**Adjusting the pressure to set the lattice parameter c of ZrHfTaN3 (P3m1)**

The search concerned ZrHfTaN3 (P3m1): at which pressure would its lattice parameter c be 15.24 Å, within 0.01 Å? It was carried out with r2SCAN in the unnamed code. Only the settings 0, 5, 10 and 20 GPa were open to calculation.

The value obtained in the first run, at 0 GPa, was 15.54 Å.
The current result was too high. As pressure usually shortens the lattice parameters, the setting was moved to 10 GPa, where the value came out at 15.38 Å.
By a linear estimate through the last two points, the target lay at about 18.8 GPa. At 20 GPa, the nearest setting that could be used, the result was 15.24 Å.
This result met the target of 15.24 Å within the tolerance, which ended the search after three runs.